Screening crystals that contain silver for a prescribed Fermi velocity

Calculations with PBEsol in GPAW are used to search 12 crystals that contain silver for one with a Fermi velocity of 10.05 ×10⁵ m/s, within 0.40 ×10⁵ m/s. Only one candidate is calculated at a time.

The table below lists the mean nearest-neighbour distance of the candidates, taken from earlier calculations.

| candidate | structure | mean nearest-neighbour distance (Å) |
|---|---|---|
| CuAg2Sn | P3m1 | 2.72 |
| NiCu2Ag | I4/mmm | 2.58 |
| InAgAuPd | P3m1 | 2.69 |
| CdAg | CsCl type | 2.86 |
| GaAgRe2 | P4/mmm | 2.63 |
| MgAg | CsCl type | 2.84 |
| In2CuAg | Pmm2 | 2.79 |
| Li2AgPb | F-43m | 2.87 |
| V3Ag | Cu3Au type | 2.71 |
| AlNiCuAg | F-43m | 2.57 |
| Al3Ag | Cu3Au type | 2.85 |
| AgRu | P4/mmm | 2.62 |

Earlier results for crystals that contain silver show a tendency for a larger mean nearest-neighbour distance to go with a higher Fermi velocity, and this tendency guides the search. The search is begun with AlNiCuAg, for which 8.49 ×10⁵ m/s is obtained. As the result is too low, AgRu is taken next, its mean nearest-neighbour distance of 2.62 Å being larger. The calculation gives 3.73 ×10⁵ m/s. The result for AgRu has moved away from the target, contrary to the rule of thumb, so the mean nearest-neighbour distance is evidently not all that matters. The search is nevertheless continued. Since the result falls short of the target, the next candidate should have a larger mean nearest-neighbour distance. In2CuAg is chosen (2.79 Å), and 9.68 ×10⁵ m/s is obtained. This crystal meets the target within the tolerance, and no further candidates are examined after three runs.